## Searching crystals that contain gallium for a given band gap

The task is to find, among 10 crystals that contain gallium, one whose band gap is 1.66 eV within 0.09 eV. The band gap comes from WC calculations in FLEUR, run for one candidate at a time. Before these calculations, the structures had been relaxed with PBEsol. For each candidate the mean atomic mass is already available, as listed here.

```
candidate	structure	mean atomic mass (u)
GaRu	CsCl type	85
YScGaN3	P3m1	41
Ga3AsP2	I-4m2	58
AlGa3O6	R3	33
AlGa2N3	P3m1	35
Zr2GaInN4	Cmmm	53
GaInSbAs	P3m1	95
GaNiPt6	P4/mmm	162
YGaRu3Bi	P-6m2	112
AlGa2SbP2	I-4m2	58
```

The choice follows a trend seen in earlier results for crystals that contain gallium: those with a higher mean atomic mass mostly have a smaller band gap. I started with YScGaN3 and got a band gap of 0.73 eV. The result is below the target, so I moved to a crystal with a lower mean atomic mass, namely AlGa3O6 at 33 u. It gives 3.29 eV. A straight line through the last two results puts the target at a mean atomic mass of about 38 u. Of the remaining candidates, AlGa2N3 comes closest with 35 u, and it gives 2.28 eV. The closest we got was 2.28 eV for AlGa2N3. Based on the computed values and the rule the search followed, the mean atomic mass we are looking for should lie between 35 u and 41 u. There is no untried candidate in that range, so the search stops here.